Using SevenNet-l3i5+D3(BJ) in SevenNet, the substitution energy is calculated for candidates from 8 point defects in crystals that contain phosphorus in turn until one lies within 0.1 eV of 2.5 eV. For each candidate, the distance to the site's neighbours from earlier calculations is given below.

\begin{tabular}{lrrr}
\hline
candidate & crystal structure & defect & mean distance to neighbours (Å) \\
\hline
AlGa2SbP2 & Imm2 & Ge-doped, −2.25\% biaxial strain in the (001) plane, cell of 30 atoms & 2.500 \\
Sb4AsPS4 & Cm & Se-doped, cell of 30 atoms & 2.761 \\
Al4In3As4P3 & R3m & Si-doped, cell of 56 atoms & 2.512 \\
Al2In5P7 & R3m & Si-doped, cell of 42 atoms & 2.329 \\
GaP & zinc blende & Si-doped, cell of 32 atoms & 2.383 \\
Ga4In3As2P5 & Cm & S-doped, cell of 28 atoms & 2.517 \\
B3PN2 & R32 & C-doped, cell of 36 atoms & 1.492 \\
BP & I-4m2 & Si-doped, +1.6\% biaxial strain in the (001) plane, cell of 32 atoms & 2.034 \\
\hline
\end{tabular}

The candidates are point defects in crystals that contain phosphorus. For such point defects in crystals that contain phosphorus, earlier results link a larger distance to the site's neighbours with a lower substitution energy in most cases. The choice relies on this link. The first calculation, for S-doped Ga4In3As2P5, yields a substitution energy of -0.6 eV. The result is too low, so the next candidate has a smaller distance to the site's neighbours: Si-doped BP, at 2.034 Å. It gives 1.0 eV. On a linear estimate, the target corresponds to a distance to the site's neighbours of about 1.581 Å. Among the candidates not yet tried, C-doped B3PN2 is closest with 1.492 Å. Its result is 2.5 eV. This crystal meets the target, which ends the search.